Matching a set band gap: survey of crystals of space group F-43m

Which of 11 crystals of space group F-43m has a band gap of 4.9 eV, within 0.2 eV? Candidates are calculated one by one, using SCAN in VASP 6.6.1. The geometries used here are those obtained from an earlier relaxation with PBEsol.

Known values of mean atomic mass for the candidates are as follows.

\begin{tabular}{lr}
\hline
candidate & mean atomic mass (u) \\
\hline
SiGeO4 & 27 \\
TiAgPdSi & 73 \\
CdAu2Sn & 156 \\
HfNbSnPbO6 & 69 \\
HfTiSnPbO6 & 65 \\
In5AgS8 & 67 \\
MgSc4ZnO8 & 28 \\
SrCaTaFeO6 & 46 \\
MgZnAl4Te8 & 87 \\
MgZnIn4O8 & 48 \\
MgSc4ZnSe8 & 64 \\
\hline
\end{tabular}

For crystals of space group F-43m, previous results indicate that the band gap is mostly smaller where the mean atomic mass is higher. The choice of the next candidate follows this trend.

First candidate: SrCaTaFeO6, giving a band gap of 0.8 eV.

The value falls short of the target. We therefore moved to SiGeO4, whose mean atomic mass is lower at 27 u, and obtained 4.9 eV.

This crystal fits the target, and the search stops here.